The strain along [11-20] under uniaxial stress is sought at which Ga3InSe4 (P3m1) has a minimum direct gap of 0.61 eV, within 0.01 eV, using calculations with PBE+rVV10L in VASP 6.6.1. The calculations start from structures relaxed earlier with PBE+D3(BJ). Calculations are available only at -1.5, -0.75, 0, +0.75 and +1.5 %.

The first run, at 0 %, gives 0.50 eV. The value falls short of the target, and the way to go is not yet known. A run at -0.75 % gives 0.56 eV. By a linear estimate from the last two runs, the target lies at about -1.37 %. The nearest setting, -1.5 %, yields 0.61 eV. This lies within the tolerance, and the search ends after three runs.